### MoP (CsCl type): finding the isotropic strain that gives the wanted volume per atom

We calculate the volume per atom of MoP (CsCl type) with PBE in the unnamed code at several values of the isotropic strain, and stop when it reaches 15.47 Å³ within 0.01 Å³. We restrict the search to -1.47, 0, +1.48, +3.14, +4.51 and +4.58 %, since the setup allows runs at these settings only.

We start at 0 % and get 13.55 Å³. The last run leaves the value too low. It is known that a stretched lattice has more volume per atom. Accordingly, the next run takes +1.48 %, giving 14.16 Å³.

A linear estimate from the last two runs puts the target near +4.658 %. We run the nearest available setting, +4.58 %, and get 15.50 Å³. Drawing a straight line through the last two results, we expect the target at about +4.511 %. The closest setting we can use is +4.51 %, which gives 15.47 Å³. This lies within the tolerance, and the search closes after four runs.